Which of 9 crystals that contain zinc has an elastic constant C33 of 82.57 GPa, to within 2.00 GPa? To answer this, the elastic constant C33 is calculated with Stillinger-Weber in LAMMPS 22 Jul 2025 for one candidate at a time.

For each candidate, the mean nearest-neighbour distance has been determined in earlier calculations. These values are collected below.

| candidate | mean nearest-neighbour distance (Å) |
|---|---|
| ZnTe (wurtzite) | 2.6418 |
| Zn5HgTe6 (P3m1) | 2.6503 |
| ZnCd4Te3Se2 (R3m) | 2.6418 |
| ZnCd2HgSe4 (P-4m2) | 2.5653 |
| Zn3TeS2 (I-4m2) | 2.4202 |
| Zn3CdSe2S2 (R3m) | 2.4044 |
| Zn5HgTe3Se3 (P3m1) | 2.5303 |
| Zn6CdTe5Se2 (R3m) | 2.5734 |
| Zn7CdTe2S6 (P3m1) | 2.3982 |

Among crystals that contain zinc, a larger mean nearest-neighbour distance has in earlier results mostly gone together with a lower elastic constant C33. The search draws on this tendency. The first calculation, for Zn7CdTe2S6, gives an elastic constant C33 of 131.81 GPa. To lower the result, the search moves to a larger mean nearest-neighbour distance, selecting Zn5HgTe6 (2.6503 Å). The value obtained is 76.96 GPa. To raise the result, the search moves to a smaller mean nearest-neighbour distance, selecting ZnTe (2.6418 Å). The value obtained is 81.82 GPa. With this value, the crystal meets the target of 82.57 GPa and the search is complete after three runs.